The task is to find which of 12 crystals of space group R3m has a minimum optical phonon frequency of 27.7 cm⁻¹, to within 2.0 cm⁻¹. We work through the candidates one by one. The calculations use PET-OMat-S in UPET 0.3.1. We already have the bulk modulus for each candidate from earlier calculations. Here they are.

<table>
<tr><th>candidate</th><th>bulk modulus (GPa)</th></tr>
<tr><td>HfVN2</td><td>175.85</td></tr>
<tr><td>In5SbAs3P</td><td>46.06</td></tr>
<tr><td>Ta3Mn3Al2</td><td>158.65</td></tr>
<tr><td>AlNiCu3</td><td>140.80</td></tr>
<tr><td>Li3Ti2Ir3B</td><td>140.89</td></tr>
<tr><td>Mg2Zn5Te6S</td><td>40.48</td></tr>
<tr><td>HfTi4V2N7</td><td>260.05</td></tr>
<tr><td>Ta3VCrC5</td><td>275.35</td></tr>
<tr><td>NbInCS</td><td>58.28</td></tr>
<tr><td>Al2Ga3P4N</td><td>83.05</td></tr>
<tr><td>Ga5Sb4As</td><td>46.31</td></tr>
<tr><td>ZnAlPS</td><td>73.94</td></tr>
</table>

Among crystals of space group R3m, a higher bulk modulus mostly goes with a higher minimum optical phonon frequency. This is known from earlier results. It guided my choice.

The search begins with ZnAlPS. Its minimum optical phonon frequency is 88.3 cm⁻¹.

The result is above the target. The next candidate should have a lower bulk modulus. We choose In5SbAs3P, at 46.06 GPa. It gives 27.0 cm⁻¹.

It meets the target within the tolerance. The search needed two runs to find this crystal.